Search over biaxial strain in the (0001) plane for GaAlN2 (P3m1). Goal: minimum direct gap = 4.341 eV within 0.010 eV. Runs: HSE06@PBE, GPAW. Geometry from a prior relaxation with PBEsol. Runs are available only at -3, -1.5, 0, +1.5 and +3 %.

At 0 %: 4.220 eV. Value too low. Probe at +3 % to find the direction: 3.730 eV. Reverse direction, to −1.5 %: 4.304 eV. Still short of the target. Further on at −3 % gives 4.335 eV. That meets the tolerance. No further runs needed.